The question was at which biaxial strain in the (001) plane the mean nearest-neighbour distance of Sc2AlInN4 (P2/m) came to 2.160 Å, within 0.001 Å. This was answered by MACE-MPA-0+D3(BJ) calculations in MACE 0.3.16. The runs were limited to -1.5, -1, -0.5 and 0 %. No other settings were possible.

A first calculation at 0 % gave 2.171 Å. Result too high. Because stretching a crystal usually moves its atoms apart, the search moved to -0.5 %, which returned 2.165 Å. From a straight line through the last two points, the target lay at about -0.92 %. At -1 %, the nearest available setting, the result was 2.160 Å. The result lay within the tolerance, so the search stopped there.